### Selecting from crystals that contain tin by effective hole mass

The task: find, among 10 crystals that contain tin, a crystal whose effective hole mass equals 0.44 mₑ to within 0.02 mₑ. r2SCAN calculations in the unnamed code handle one candidate at a time. We take the crystal structures from an earlier relaxation with PBE.

From earlier calculations we already know the band gap of every candidate. The table collects these values.

| candidate | band gap (eV) |
|---|---|
| Si2SnC3 (Cm) | 1.212 |
| Si7Ge8Sn (Cm) | 0.595 |
| TiSnPb2O6 (P4mm) | 2.506 |
| GeSn2Te2Se (P3m1) | 0.503 |
| MgZnSnO4 (Pmc2_1) | 2.191 |
| Ti2SnPbO6 (P4/mmm) | 1.535 |
| Zr3Sn3N8 (Imm2) | 1.286 |
| GeSnTeSe (R3m) | 0.534 |
| SiGe4SnN8 (R3m) | 1.823 |
| SnC (R3m) | 0.906 |

Among crystals that contain tin, a larger band gap mostly goes with a larger effective hole mass, according to earlier results. This guides our choice of candidates. We start with GeSn2Te2Se, which gives 0.11 mₑ. Since the value is too low, we choose Si7Ge8Sn, with a larger band gap of 0.595 eV, and obtain 0.14 mₑ. Too low, so we turn to a larger band gap and pick Si2SnC3 (1.212 eV). The result is 0.44 mₑ. The result satisfies the target 0.44 mₑ, so the search ends here. It takes three runs.